The aim was to identify, among 9 films that contain nickel, a crystal whose density of states near the Fermi level equals 0.92 states/eV per atom to within 0.05 states/eV per atom. Calculations at the PBEsol level were run with the unnamed plane-wave code for one candidate at a time.

Values of mean nearest-neighbour distance from earlier calculations are collected below for all candidates.

```
candidate           crystal structure                     film  mean nearest-neighbour distance (Å)
MnFeCo2Ni2Pt2(110)                  –   8 Å, Fe at the surface                                2.450
NiRuSi4(101)                        –  13 Å, Si at the surface                                2.306
Ni5Pd3Pt2(110)                      –   9 Å, Pt at the surface                                2.558
Ni2B(100)                      I4/mcm                    9.8 Å                                2.029
Ni3Ag2Sn2(010)                     Cm                    4.0 Å                                2.445
NiPt3(001)                       C2/c                    6.6 Å                                2.630
NiPtGe2(010)                   P2_1/c                   11.9 Å                                2.384
Al2Ni3Si(110)                       –  12 Å, Si at the surface                                2.432
TiNi4Mo(110)                     C2/m                    7.5 Å                                2.437
```

Among films that contain nickel, a larger mean nearest-neighbour distance has mostly been found together with a higher density of states near the Fermi level in earlier results. The choice of the next candidate is guided by this.

A first calculation for NiRuSi4(101) gave 0.33 states/eV per atom. Since the last result was too low, a candidate with a larger mean nearest-neighbour distance was taken. For MnFeCo2Ni2Pt2(110) (2.450 Å), 1.03 states/eV per atom was obtained. Drawing a straight line through the previous two results pointed to a mean nearest-neighbour distance of about 2.427 Å. Among those left, Al2Ni3Si(110) (2.432 Å) was closest. Its result was 0.39 states/eV per atom. The value falls short of the target. Accordingly, Ni3Ag2Sn2(010), whose mean nearest-neighbour distance is larger at 2.445 Å, was calculated next and yielded 0.90 states/eV per atom. This crystal is therefore the one that was sought, and the search is ended.